This memo describes a search for the share of Br replaced by Cl at which CsPbBr3 (cubic perovskite) has a volume per atom of 41.970 Å³, with a tolerance of 0.300 Å³. The calculations use MACE-MPA-0+D3(BJ) in MACE 0.3.16. Calculations are available only at the following settings: 0, 16.7, 50, 83.3 and 100 %.

The starting point is 16.7 %. The result there is 41.031 Å³.

With the value too low and only one run available, the correct direction is unknown. A run at 0 % gives 41.932 Å³.

The target of 41.970 Å³ is met at 0 %, with 41.932 Å³, after two runs.